For GeS2 (P4_2/nmc), the number of layers giving a minimum direct gap of 1.579 eV within 0.010 eV is sought through PBE+D3(BJ) calculations in PySCF 2.15.1. The accessible settings are limited to 1, 2, 3 and 4 layers.

A first calculation at 2 layers returns 1.503 eV. The value falls short of the target. Since a single run gives no direction, we try 4 layers next, obtaining 1.361 eV. The wrong direction was taken last time. A run at 1 layer returns 1.580 eV. Since this matches the target of 1.579 eV within the tolerance, no further runs are needed.

The complete sequence of calculations is summarized in the following table, in order of execution.

| layers | minimum direct gap (eV) |
|---|---|
| 2 | 1.503 |
| 4 | 1.361 |
| 1 | 1.580 |